Screening crystals that contain platinum by transverse speed of sound

Which of 13 crystals that contain platinum has a transverse speed of sound of 2.819 km/s, within 0.050 km/s? Each candidate is calculated in turn. The calculations use MACE-MPA-0 in MACE. The mean atomic mass of every candidate is already known. It is listed below.

| candidate | mean atomic mass (u) |
|---|---|
| PdPt5Sn8 (P2/m) | 145.1 |
| CuAgPtIr (P3m1) | 139.7 |
| Zr2Pt2Si3Ge (Pmm2) | 91.2 |
| Ti2FePt3 (R-3m) | 122.8 |
| ScTiPt2 (Amm2) | 120.7 |
| NiPtSi (half-Heusler) | 94.0 |
| LiPt3 (Cu3Au type) | 148.0 |
| CsPt2S3 (R-3m) | 103.2 |
| PdPtSi4 (Fdd2) | 69.0 |
| MnNi2Pt (Cmmm) | 91.9 |
| MnNi5Pt2 (Cmmm) | 92.3 |
| Cr2Pd3Pt3 (Fmmm) | 126.1 |
| PtW3 (Pm-3n) | 186.7 |

Earlier results for crystals that contain platinum show a trend. Those with a higher mean atomic mass mostly have a lower transverse speed of sound. This guides the choice. The rule applies only to crystals that contain platinum.

The opening candidate is CsPt2S3, with a result of 1.593 km/s. The result is too low. Next comes PdPtSi4, with a lower mean atomic mass of 69.0 u. Its value is 2.786 km/s. This is the crystal sought. The search is complete.